For LiH (rock salt), the longitudinal speed of sound depends on the share of Li replaced by Na. The aim is to find the setting that gives 5.85 km/s within a tolerance of 0.20 km/s, and PBEsol calculations in Quantum ESPRESSO are used for this. Calculations can be carried out at the following settings only: 0, 25, 50, 75 and 100 %.

The search is begun at 75 %, where 6.55 km/s is found. The value exceeds the target, but one run does not show which way to go. A further run at 25 % is made, and 8.64 km/s is obtained. A straight line through the last two runs reaches the target at about 92 %. The nearest available setting is 100 %, which gives 5.95 km/s. The target of 5.85 km/s is thus met within the tolerance, and the search is complete after three runs.